This section describes a search for the biaxial strain in the (001) plane that brings the volume per atom of W4Mo3 (Fmm2) to 15.309 Å³, within 0.010 Å³. All runs use PBEsol in VASP. Runs can be carried out at -1.5, -1, -0.5 and 0 % only.

The first run, at 0 %, gives 15.569 Å³. The present value is too high. As stretching a crystal usually gives it more volume, the appropriate next setting is -0.5 %. The calculation at this setting gives 15.483 Å³.

The straight line through the two latest results crosses the target at about -1.51 %. Accordingly, the next run is made at -1.5 %, the closest available setting. It gives 15.308 Å³. This result is within the tolerance, and the search ends after three runs.

All runs discussed in this section are collected in the following table, ordered as they were made.

```
strain (%)  volume per atom (Å³)
0                         15.569
-0.5                      15.483
-1.5                      15.308
```